Among 14 crystals that contain tin, which reaches an effective electron mass of 0.382 mₑ to within 0.010 mₑ? Calculations with CP2K 2026.2 at the PBE level, one crystal at a time, decide it.

Below are the band gaps of the candidates, as found in earlier calculations.

| candidate | band gap (eV) |
|---|---|
| CdSn4Te2S3 (R3m) | 0.3 |
| BaSrZrSnO6 (Pmm2) | 2.8 |
| Ge2SnTe2Se (P3m1) | 0.5 |
| HfGe2SnO8 (Cmmm) | 1.3 |
| ZrGe2SnO8 (Cmmm) | 1.2 |
| ScTaSn2O6 (Pmm2) | 1.7 |
| HfGe2SnO8 (Cm) | 2.0 |
| Cd2SiSnN4 (Pc) | 0.7 |
| Ca2HfSnO6 (P4mm) | 3.0 |
| Sr2SnO4 (I4/mmm) | 2.2 |
| Ge3SnF8 (C2) | 3.8 |
| Hg4GeSnSe8 (C2) | 0.3 |
| Mg2ZnCdSn4O12 (Pm) | 1.3 |
| HfCd4SnO8 (P2/m) | 0.8 |

Among crystals that contain tin, a larger band gap has mostly gone with a larger effective electron mass in earlier results. The choice follows this.

The first candidate is HfGe2SnO8 (Cmmm), with an effective electron mass of 0.247 mₑ. Since the value is too low, we pick HfGe2SnO8 (Cm) with its larger band gap (2.0 eV) and obtain 0.335 mₑ. A linear estimate from the last two results points to a band gap near 2.4 eV, so we take Sr2SnO4 (2.2 eV), the nearest remaining, and get 0.345 mₑ. Too low. Next is BaSrZrSnO6, with the larger band gap of 2.8 eV, giving 0.383 mₑ. That matches 0.382 mₑ within tolerance, and this crystal is the one looked for, found after four runs.